Calculations with r2SCAN in VASP were used to find the share of O replaced by S that brings the mean nearest-neighbour distance of ZrHfN2O (Cm) to 2.22 Å within 0.01 Å. The computed settings are restricted to 0, 33.3, 66.7 and 100 %.

The initial calculation at 0 % yields 2.13 Å. An end setting was used first and its value is too low. Only one side is left to search, and 66.7 % comes next, with 2.18 Å. The value approached the target but did not reach it. The next run, at 100 %, yields 2.22 Å. The result agrees with the target of 2.22 Å within the tolerance, so no further runs were made.